## Search over biaxial strain in the (001) plane for a target minimum direct gap of CaH2CClO3 (C2/m)

The minimum direct gap of CaH2CClO3 (C2/m) was to be brought to 4.20 eV, within 0.01 eV, by choice of the biaxial strain in the (001) plane. The runs used r2SCAN in VASP. No runs were possible between or beyond the listed settings, which were -2, -1, 0, +1 and +2 %.

The first run, at 0 %, gave 4.14 eV.

Too low so far. One run alone could not show the direction, and a second was made at +2 %, with 4.20 eV.

This was close enough to 4.20 eV, and the search was closed after two runs.